We want to find, among 11 point defects in crystals that contain nitrogen, a crystal with a substitution energy of 3.13 eV, allowing 0.20 eV either way. The substitution energy is calculated for one candidate after another with MACE-MPA-0 in MACE. Here is the change in volume per atom for each candidate, as found in earlier calculations.

| candidate | crystal structure | defect | change in volume (%) |
|---|---|---|---|
| Y2ScAlN4 | R-3m | C-doped, cell of 32 atoms | 1.12 |
| HfTi2CN2 | I4/mmm | Sn-doped, cell of 30 atoms | 2.19 |
| Ge3N4 | P6_3/m | Li-doped, cell of 42 atoms | 1.90 |
| Si3Ge3N8 | P3 | Al-doped, cell of 28 atoms | −0.22 |
| GaN | wurtzite | Mn-doped, +4.5% biaxial strain in the (0001) plane, cell of 36 atoms | 0.04 |
| ZrHfN | Pmn2_1 | O-doped, cell of 24 atoms | −0.08 |
| In2PN | P3m1 | O-doped, cell of 36 atoms | 1.01 |
| GaAlN2 | P3m1 | Ge-doped, cell of 32 atoms | 0.38 |
| Zr2HfTiN4 | R3m | C-doped, cell of 32 atoms | 0.19 |
| Sc2GaN3 | Immm | O-doped, cell of 30 atoms | 0.38 |
| Al4PN3 | Pm | O-doped, +1.5% biaxial strain in the (001) plane, cell of 32 atoms | 0.54 |

When we look at earlier results for point defects in crystals that contain nitrogen, a larger change in volume per atom tends to go with a higher substitution energy. That gives us a sensible way to choose.

Starting with C-doped Zr2HfTiN4, we get a substitution energy of 1.42 eV. To bring the value up toward the target, we try O-doped Al4PN3, with a larger change in volume per atom of 0.54 %. The result is −1.87 eV. For O-doped Al4PN3 the value went the wrong way, which the rule of thumb did not predict. This shows the change in volume per atom is only part of the story, and the search continues. Since the value falls short, we look for a larger change in volume per atom. Li-doped Ge3N4 has 1.90 %, and its result is 3.39 eV. Too high. The next candidate should have a smaller change in volume per atom, so we take C-doped Y2ScAlN4, at 1.12 %, and get 3.20 eV. This crystal matches the target closely enough, and the search is complete.